The aim was to find the share of Se replaced by Te that brings the mean nearest-neighbour distance of Zn2Cd2SeS3 (P3m1) to 2.415 Å, within 0.001 Å. The calculations used Stillinger-Weber in LAMMPS. Calculations are available only at 0, 33.3, 66.7 and 100 %.

The starting point was 66.7 %, which gave 2.424 Å. The result exceeded the target. A second run at 33.3 % was needed to see which way to move, and it gave 2.415 Å. This meets the tolerance. In total, the search required two runs.